This search covers 14 crystals that contain barium and looks for a bulk modulus of 98 GPa within 5 GPa, using PBE as implemented in SIESTA 5.4.2 for one candidate after another.

Earlier calculations give the mean nearest-neighbour distance for each candidate, as listed below.

```
candidate         structure  mean nearest-neighbour distance (Å)
BaHgO2                 R-3m                                2.173
BaTaO3     cubic perovskite                                2.232
BaCd2As2              P-3m1                                2.884
BaSr3                 Fm-3m                                4.097
BaPdO2               P4/mmm                                2.266
BaSrMgWO6             F-43m                                2.143
Ba4Se3S               Pm-3m                                3.314
BaSrCa2F8              P2/m                                2.419
Ba2LaNbO6             Fm-3m                                2.264
BaI2               fluorite                                3.612
Ba2AgIO6              Fm-3m                                2.241
Ba4Sr                  I4/m                                4.152
BaCd2Sb2              P-3m1                                3.039
Ba2ScNbO6             Fm-3m                                2.212
```

Among crystals that contain barium, a larger mean nearest-neighbour distance mostly goes with a lower bulk modulus, according to earlier results. This tells us where to look first.

We start with Ba2LaNbO6, which gives 123 GPa.

To bring the value down we choose a larger mean nearest-neighbour distance: BaCd2As2 has 2.884 Å and gives 51 GPa.

A linear estimate from the last two results points to a mean nearest-neighbour distance of about 2.479 Å. The closest remaining candidate is BaSrCa2F8, at 2.419 Å. It gives 75 GPa.

Since we fell short, we look for a smaller mean nearest-neighbour distance. BaPdO2, at 2.266 Å, gives 96 GPa.

That meets the target of 98 GPa within the tolerance, and the search stops here.